A target band gap among crystals that contain gallium

Which crystal, of 9 crystals that contain gallium, reaches a band gap of 0.93 eV, within 0.07 eV? Candidates are calculated singly with r2SCAN+SOC in VASP 6.6.1.

The table lists the volume per atom of each candidate, taken from earlier calculations.

| candidate | structure | volume per atom (Å³) |
|---|---|---|
| GaRh | CsCl type | 13.6 |
| Sc2AlGaN4 | P4/mmm | 10.3 |
| GaInTe3 | R32 | 30.5 |
| GaInO3 | R32 | 11.2 |
| GaSb | zinc blende | 28.9 |
| GaInSe3 | R32 | 23.7 |
| GaB2PN2 | P3m1 | 9.8 |
| GaP | zinc blende | 20.3 |
| GaN | rock salt | 9.4 |

For crystals that contain gallium, earlier results link a larger volume per atom to a smaller band gap in most cases, which helps pick the next candidate. The first candidate is GaRh, with a band gap of 0.00 eV. Since the value is too low, GaN is tried next for its smaller volume per atom of 9.4 Å³. It gives 1.11 eV. A straight line through the last two results puts the target at a volume per atom of about 10.1 Å³. Sc2AlGaN4 comes nearest among those left, at 10.3 Å³, and gives 0.77 eV. The last result is too low. A smaller volume per atom points to GaB2PN2 (9.8 Å³), which gives 0.98 eV. This crystal meets the target of 0.93 eV, and the search ends after four runs.